A screen of crystals of space group P-42_1m by minimum direct gap

Which of 8 crystals of space group P-42_1m has a minimum direct gap of 1.0 eV, within 0.1 eV? The minimum direct gap is calculated for one candidate at a time, with PBEsol in Quantum ESPRESSO 7.5. Earlier calculations give the mean nearest-neighbour distance for every candidate, as shown in the table.

<table>
<tr><th>candidate</th><th>mean nearest-neighbour distance (Å)</th></tr>
<tr><td>HfTiO4</td><td>1.9691</td></tr>
<tr><td>YAgTe2</td><td>2.8913</td></tr>
<tr><td>HfSnO4</td><td>2.0699</td></tr>
<tr><td>HfSiO4</td><td>1.8348</td></tr>
<tr><td>HfGeO4</td><td>1.9348</td></tr>
<tr><td>BaSe3</td><td>2.6290</td></tr>
<tr><td>MgTa2O6</td><td>1.9242</td></tr>
<tr><td>BaS3</td><td>2.3583</td></tr>
</table>

Among crystals of space group P-42_1m, a larger mean nearest-neighbour distance mostly goes with a smaller minimum direct gap, according to earlier results. The search uses this to choose the next candidate.

For MgTa2O6, the first candidate, the calculated minimum direct gap is 3.4 eV. To bring the value down, the search moves to a larger mean nearest-neighbour distance. With 2.8913 Å, YAgTe2 is chosen, and it gives 0.8 eV. To bring the value up, the search moves to a smaller mean nearest-neighbour distance. With 2.6290 Å, BaSe3 is chosen, and it gives 1.0 eV. With this result, the search has found its crystal after three runs.